Which of 10 crystals that contain fluorine has a Young's modulus of 108 GPa, within 2 GPa? We calculate the Young's modulus one candidate at a time with SevenNet-l3i5 in SevenNet.

The table lists the formation energy for each candidate, taken from earlier calculations.

| candidate | structure | formation energy (eV/atom) |
|---|---|---|
| LuTeF | R-3m | -2.51 |
| Cd2HgF6 | P-3m1 | -1.98 |
| ZnCd3F8 | Cmmm | -2.25 |
| KNaZn2F6 | Fm-3m | -2.54 |
| Ba3Mg2ZnB3O9F3 | R3 | -2.85 |
| LuScF6 | P2/m | -4.02 |
| Al2Cl5F | I4/mmm | -1.60 |
| MgAgF3 | cubic perovskite | -2.54 |
| RbKMg2F6 | Fm-3m | -3.31 |
| In2PF | P4/nmm | -0.86 |

For crystals that contain fluorine, earlier results link a higher formation energy to a lower Young's modulus in most cases. Candidates are picked with this in mind.

The first result, for Al2Cl5F, is 83 GPa. Too low. The next choice is MgAgF3, whose formation energy of -2.54 eV/atom is lower, and its result is 94 GPa. A straight line through the last two results puts the target at a formation energy of about -3.74 eV/atom. Of the remaining candidates, LuScF6 comes nearest (-4.02 eV/atom), and it gives 109 GPa. This crystal falls within the tolerance and is therefore the match. The search took three runs.